Exercise: screening crystals of space group P3_121 by Debye temperature

Problem: among 8 crystals of space group P3_121, find one with a Debye temperature within 10.0 K of 205.7 K. Method: PBEsol, in Quantum ESPRESSO, calculating one candidate after another.

The following table gives the known mean atomic mass of each candidate.

| candidate | mean atomic mass (u) |
|---|---|
| BeCl2 | 26.64 |
| Se | 78.97 |
| BeF2 | 15.67 |
| BeH2 | 3.68 |
| GeS2 | 45.58 |
| GeO2 | 34.88 |
| InPO4 | 34.96 |
| HgTe | 164.09 |

Among crystals of space group P3_121, a higher mean atomic mass mostly goes with a lower Debye temperature, according to earlier results. This helps us choose the next candidate.

1. Our first choice is GeO2, which gives 330.0 K.
2. Too high. We therefore choose GeS2, whose mean atomic mass is higher (45.58 u), and find 204.8 K.

This crystal meets the requirement, and we stop here after two runs.